# Locating the biaxial strain in the (001) plane at which Li2HfO3 (C2/m) attains a prescribed mean nearest-neighbour distance

We ask what biaxial strain in the (001) plane brings the mean nearest-neighbour distance of Li2HfO3 (C2/m) to 2.03 Å, allowing a deviation of 0.01 Å. The answer is sought through calculations with PBEsol in SIESTA. The search is confined to the settings 0, +1, +2 and +3 %, since these are the only ones at which a run can be made.

A first calculation at 0 % yields 1.99 Å.

It is known that stretching a crystal usually moves its atoms apart. With the current value too low, this fixes the side on which the search must continue, and the run with +2 % returned 2.03 Å. That meets the target. The setting sought is +2 %, with a result of 2.03 Å, found in two runs.